Finding the wanted elastic constant C12 among crystals that contain platinum

We search 11 crystals that contain platinum for an elastic constant C12 of 201.16 GPa, with a tolerance of 6.00 GPa. Candidates are calculated one by one using PBEsol in VASP.

The following table gives the formation energy of the candidates, taken from earlier calculations.

```json
[
  {"candidate": "PtBi2", "structure": "Pa-3", "formation energy (eV/atom)": -0.2433},
  {"candidate": "Pt2NCl", "structure": "P-4m2", "formation energy (eV/atom)": 0.2916},
  {"candidate": "Co2NiPt", "structure": "P4/mmm", "formation energy (eV/atom)": -0.0570},
  {"candidate": "LiAl2Pt", "structure": "Heusler", "formation energy (eV/atom)": -0.8355},
  {"candidate": "AuPt3", "structure": "Cu3Au type", "formation energy (eV/atom)": 0.0554},
  {"candidate": "PtRhRu2", "structure": "I4/mmm", "formation energy (eV/atom)": 0.0462},
  {"candidate": "Cu2PtRh", "structure": "I4/mmm", "formation energy (eV/atom)": 0.0312},
  {"candidate": "SrGa2Pt3", "structure": "P6/mmm", "formation energy (eV/atom)": -0.8659},
  {"candidate": "InAgPt2", "structure": "P4/mmm", "formation energy (eV/atom)": -0.3154},
  {"candidate": "Pt2SeO", "structure": "P4/mmm", "formation energy (eV/atom)": 0.3745},
  {"candidate": "TiPtGe", "structure": "half-Heusler", "formation energy (eV/atom)": -0.8967}
]
```

Within crystals that contain platinum, earlier results show that the elastic constant C12 is mostly higher when the formation energy is higher. Candidates are chosen with this in mind. First we calculate Pt2NCl: the elastic constant C12 is 91.09 GPa. The result falls short of the target. We pick a crystal with a higher formation energy, Pt2SeO at 0.3745 eV/atom, and obtain 204.26 GPa. This crystal is the one that was looked for, and the search ends.